Crystals of three elements with a target linear thermal expansion coefficient at 300 K: a computational search

We search 10 crystals of three elements for a linear thermal expansion coefficient at 300 K of 12 ×10⁻⁶/K, allowing a tolerance of 1 ×10⁻⁶/K. Each candidate is treated individually with UPET 0.3.1 at the PET-OMAD-S level.

For each candidate, the shear modulus has been determined in earlier calculations. These values are collected below.

\begin{tabular}{lrr}
\hline
candidate & structure & shear modulus (GPa) \\
\hline
MgScAu2 & Heusler & 38.5 \\
InAlN2 & I-42d & 73.8 \\
InAlSb2 & R3m & 24.9 \\
Li8Te3S & Pm-3m & 19.2 \\
Al4PN3 & P-43m & 71.6 \\
Al2InN3 & I-4m2 & 83.2 \\
CaBe2As2 & P-3m1 & 47.4 \\
InBO3 & R-3c & 74.0 \\
Na8Se3S & Pm-3m & 14.8 \\
Ca3CdF8 & Pm-3m & 37.9 \\
\hline
\end{tabular}

As earlier results for crystals of three elements show, candidates whose shear modulus is higher usually have a linear thermal expansion coefficient at 300 K that is smaller. The search is steered by this trend.

Calculation of the linear thermal expansion coefficient at 300 K of Al2InN3, the first candidate, gives 4 ×10⁻⁶/K. With the result too low, Al4PN3 is selected for its lower shear modulus (71.6 GPa). Its calculated value is 1 ×10⁻⁶/K. For Al4PN3, the value departed from the target against expectation, so the shear modulus alone does not determine the outcome. The search proceeds nonetheless. With the result too low, CaBe2As2 is selected for its lower shear modulus (47.4 GPa). Its calculated value is 12 ×10⁻⁶/K. This identifies the crystal sought, and no further candidates need to be examined.